# Biaxial strain in the (001) plane needed for a chosen mean nearest-neighbour distance in HfTi3Si4 (Pm)

For HfTi3Si4 (Pm), we look for the biaxial strain in the (001) plane that brings the mean nearest-neighbour distance to 2.466 Å, to within 0.004 Å, using PBE calculations in VASP 6.6.1. For this, the options are -4.5, -3, -1.5 and 0 %, with nothing outside that list.

First up is −1.5 %, giving 2.488 Å.

So far the result is too high, and stretching a crystal usually moves its atoms apart. That points to −4.5 %, and the run there gives 2.441 Å.

A straight line through the last two runs reaches the target at about −2.9 %. The nearest available setting is −3 %, which gives 2.463 Å.

That falls within tolerance, which finishes the search in three runs.

The table below lists every run described above, in the order in which it was made.

| strain (%) | mean nearest-neighbour distance (Å) |
|---|---|
| −1.5 | 2.488 |
| −4.5 | 2.441 |
| −3 | 2.463 |